Which of 10 crystals that contain nitrogen has a Debye temperature of 614.52 K, within 10.00 K? The Debye temperature is calculated with PET-OMAD-S in UPET, one candidate at a time. Each candidate is listed below with its known mean atomic mass.

| candidate | structure | mean atomic mass (u) |
|---|---|---|
| Hf6CN5 | C2/m | 96.08 |
| B3PN2 | Imm2 | 15.24 |
| Zr5SiN8 | F-43m | 42.59 |
| Sc2AlIn3N6 | C2/m | 45.45 |
| AlGa2In2N5 | C222_1 | 46.61 |
| InAlN2 | P3m1 | 42.45 |
| Zr2HfSi3N8 | P1 | 39.80 |
| Zr3Hf5C2N6 | Pm | 79.64 |
| Mo2AsN | P-6m2 | 70.21 |
| Si2Ge3SnN8 | R-3m | 36.06 |

Earlier work on crystals that contain nitrogen shows a trend. A higher mean atomic mass mostly comes with a lower Debye temperature. The next candidate is chosen with this in mind. Si2Ge3SnN8 is calculated first. It gives 823.62 K. This is too high. So a crystal with a higher mean atomic mass is next: AlGa2In2N5, with a mean atomic mass of 46.61 u. It gives 498.56 K. The last two results define a straight line. It meets the target at a mean atomic mass of about 42.85 u. Zr5SiN8, at 42.59 u, is nearest among those left. It yields 610.89 K. This is the answer. Zr5SiN8 reaches 610.89 K and meets the target after three runs.